# Ionisation energy among films that contain silicon

For 11 films that contain silicon, the ionisation energy is not yet known. The crystal that reaches 4.8 eV, within 0.1 eV, is located by calculating the candidates successively with r2SCAN in VASP. Previous calculations have established the band gap of all candidates. The values are collected in the table that follows.

| candidate | crystal structure | film | band gap (eV) |
|---|---|---|---|
| SiO2(001) | C2/c | 3.4 Å | 5.639 |
| GaSiO3(11-20) | P-31m | 7.0 Å | 3.825 |
| Si2N2O(110) | Cmc2_1 | 14.2 Å | 4.313 |
| HfSiO4(100) | P-42_1m | 6.7 Å | 4.039 |
| GeSiC2(100) | P-4m2 | 7.9 Å, H-capped | 2.455 |
| SiGe(010) | Cm | 5.9 Å, H-capped | 1.658 |
| Sr2HfSiO6(110) | Fm-3m | 10.9 Å | 1.713 |
| SnSiO4(010) | P2_12_12 | 4.9 Å | 3.664 |
| Rb2SiF6(110) | Fm-3m | 11.9 Å | 7.704 |
| ZnSi2SnO6(001) | C2/c | 10.2 Å | 3.196 |
| Si3Cl(111) | – | 9 Å, H-capped, Cl at the surface | 1.154 |

Within films that contain silicon, earlier calculations show that a higher ionisation energy mostly accompanies a larger band gap. Candidates are chosen with this in mind.

The first candidate is HfSiO4(100), for which the ionisation energy comes out as 8.2 eV. Since the value is too high, SiGe(010) is calculated next, its band gap (1.658 eV) being smaller. The result is 4.8 eV. The search thus ends with this crystal, whose value matches the target of 4.8 eV within the tolerance.